Which of 12 crystals of space group C2/m had a formation energy of −1.069 eV/atom, to within 0.070 eV/atom, was determined by calculating one candidate at a time with PBE in Quantum ESPRESSO.

For all candidates, the mean atomic mass had been known in advance:

| candidate | mean atomic mass (u) |
|---|---|
| ScB2N3 | 18.1 |
| NbWSi4 | 64.8 |
| Si6GeSnO16 | 25.7 |
| RbKLa2Se4 | 89.8 |
| Rb4PdPtC4 | 69.1 |
| TiTaAl6 | 48.8 |
| PdTeSe | 104.3 |
| Fe2Ni3Pt3 | 109.1 |
| Cu2SeO5 | 35.8 |
| Al2FeRuO6 | 30.7 |
| PtMoPb2Cl12 | 70.7 |
| Sb4Te3S3 | 96.6 |

Earlier results for crystals of space group C2/m had shown that those with a higher mean atomic mass mostly had a higher formation energy. This guided the choice of candidates. First, TiTaAl6 was calculated, giving −0.370 eV/atom. A result that high called for a lower mean atomic mass. The next candidate, ScB2N3, with a mean atomic mass of 18.1 u, gave −1.115 eV/atom. With this result, the crystal that had been sought was found after two runs.